The aim was to find the strain along [001] under uniaxial stress at which the transverse strain of Ba2ZrTiO6 (P4/mmm) reached -0.198 %, within 0.040 %. This was determined by calculations with PET-MAD-S 1.6+D3(BJ) in UPET. Only the settings -2, -1, +1 and +2 % were open to calculation.

The first run, at +2 %, gave -0.423 %.

The value so far was too low. Since a crystal that is stretched in one direction usually shrinks across it, the next run used +1 %, which gave -0.213 %.

With this value inside the tolerance, the search was complete after two runs.